Among 9 crystals that contain cadmium, we look for one with a minimum direct gap of 0.852 eV ± 0.100 eV. Candidates are calculated one by one with PBEsol in SIESTA. Relaxation of the structures was done first, with PBE. Known beforehand is the mean atomic mass of every candidate:

| candidate | mean atomic mass (u) |
|---|---|
| MgAl4CdO8 (F-43m) | 26.6 |
| AlInCdO4 (R3m) | 45.5 |
| CdSnS3 (R-3) | 65.5 |
| ZnCdSn2O6 (R3) | 51.1 |
| CaCdSn2O6 (R3) | 48.6 |
| MgZnCd2O4 (P3m1) | 47.3 |
| ZnCdW2O8 (P2) | 56.1 |
| ZnAl4CdO8 (F-43m) | 29.6 |
| Zn2Cd3Se3S2 (Cm) | 76.9 |

The choice uses a trend from earlier results for crystals that contain cadmium: where the mean atomic mass is higher, the minimum direct gap is mostly smaller.

CaCdSn2O6 is calculated first and gives 1.732 eV.

The result is above the target. A higher mean atomic mass is needed, so ZnCdW2O8 (56.1 u) comes next and gives 2.898 eV.

Against the rule of thumb, the result for ZnCdW2O8 lies further from the target. Mean atomic mass alone does not decide the outcome, and the search goes on. Since the value is too high, the next candidate has a higher mean atomic mass: Zn2Cd3Se3S2, with 76.9 u. Result: 0.893 eV.

With this result the target 0.852 eV is met, and this crystal is the answer.